Which pressure brings the density of Ta2Nb3N5 (C2/m) to 11.45 g/cm³? We accept anything within 0.01 g/cm³. To find out, we run AM05 in SIESTA. There are runs at 0, 2, 4 and 8 GPa. Those are the only settings we can use.

First try: 0 GPa. That gives 11.19 g/cm³.

Right now we are too low. From physics, pressure raises the density. So the next run should use 2 GPa. That run gives 11.26 g/cm³.

A linear estimate from the last two points puts the target near 7.4 GPa. We run at 8 GPa, the closest available setting. That gives 11.45 g/cm³.

This is close enough to 11.45 g/cm³. We are done, after three runs.